At which shear strain between [100] and [001] does Si3Ge4Sn (Amm2) have a mean nearest-neighbour distance of 2.4463 Å, to within 0.0004 Å? We address this with PET-OMat-S calculations in UPET. Runs were possible only at the settings 0, +1.2, +2.4 and +3.6 %.

At 0 %, the calculation yields 2.4511 Å. Since the first setting lies at one end of the range, a result that is too high leaves only one side open. The search moves to +1.2 %. This run gives 2.4493 Å.

A linear estimate from the last two points puts the target near +3.2 %. We run at +3.6 %, the closest setting available. The result is 2.4430 Å. A straight line through the last two runs reaches the target at about +2.3 %. The nearest available setting is +2.4 %. It gives 2.4461 Å. The tolerance is met, and the search stops after four runs.